Selecting one of the crystals of space group C222 that contain sulfur by its effective electron mass

Which of 8 crystals of space group C222 that contain sulfur reaches an effective electron mass of 0.089 mₑ, within 0.006 mₑ? To answer this, I computed the effective electron mass of one candidate at a time with PBE in VASP.

The following table gives the previously calculated band gap for each candidate.

| candidate | band gap (eV) |
|---|---|
| MgZn4CdSe2S4 | 1.588 |
| Zn5Te2SeS2 | 0.958 |
| Cd10TeSe8S | 0.496 |
| Zr2HfGeS8 | 0.524 |
| Zn6Te4SeS | 0.949 |
| RbKMg4As2S2 | 0.962 |
| Cd6Te4SeS | 0.473 |
| Mg6Te4SeS | 2.060 |

Within crystals of space group C222 that contain sulfur, earlier calculations show that the effective electron mass mostly rises together with the band gap, such that a larger band gap means a larger effective electron mass. The search followed this trend.

I began with Zn5Te2SeS2 and found an effective electron mass of 0.102 mₑ.

With the result too high, I selected Zn6Te4SeS, which has a smaller band gap of 0.949 eV. It yielded 0.087 mₑ.

This agrees with 0.089 mₑ within the tolerance, so no further candidates needed to be examined.